### A crystal with the target Debye temperature among crystals of space group R-3m

I looked for a crystal among 13 crystals of space group R-3m whose Debye temperature is 366.76 K, allowing 20.00 K either way, using PET-OMat-S in UPET on one candidate at a time. The mean nearest-neighbour distance of each candidate is known from earlier calculations:

| candidate | mean nearest-neighbour distance (Å) |
|---|---|
| Ni2PtSi4 | 2.37 |
| LiAsSe2 | 2.74 |
| AlPt | 2.64 |
| Sn2PN | 2.57 |
| Li4GaBSb2 | 2.71 |
| NbCrN2 | 2.10 |
| SrHfN2 | 2.36 |
| AlNiCu2 | 2.52 |
| SrGaAg2 | 2.87 |
| Ta2Nb2WSi5 | 2.56 |
| Pb2TeS | 3.09 |
| Mn5Si2 | 2.41 |
| Nb5CN4 | 2.21 |

I rely on a trend seen in earlier results for crystals of space group R-3m: those with a larger mean nearest-neighbour distance mostly have a lower Debye temperature.

1. My first calculation is for NbCrN2. The result is 609.50 K.
2. That is too high, so I take a crystal with a larger mean nearest-neighbour distance: Ta2Nb2WSi5, with 2.56 Å. It gives 310.60 K.
3. Drawing a straight line through the two most recent results, the target corresponds to a mean nearest-neighbour distance of roughly 2.47 Å. Of the candidates left, AlNiCu2 (2.52 Å) is nearest, and its result is 391.33 K.

After three runs, I have not found a suitable crystal. The results and the search rule place the wanted mean nearest-neighbour distance between 2.52 Å and 2.56 Å, and no remaining candidate lies there. AlNiCu2 came closest, with 391.33 K.